### Biaxial strain in the (111) plane and the maximum zone-centre phonon frequency without LO shift of CsHgF3 (cubic perovskite): locating a target value

The task is to find the biaxial strain in the (111) plane at which CsHgF3 (cubic perovskite) has a maximum zone-centre phonon frequency without LO shift of 371.2 cm⁻¹. A deviation of 1.0 cm⁻¹ is allowed. Each run is a calculation with PBEsol, done in VASP. The allowed settings are -3.6, -2.4, -1.2 and 0 %. We cannot run a calculation at any other setting.

At 0 %, the first calculation gives 360.9 cm⁻¹. Since the first run sits at the end of the range and gives a value that is too low, only one direction is open. We try -1.2 %. This gives 371.8 cm⁻¹. That is within the tolerance, and no further run is needed.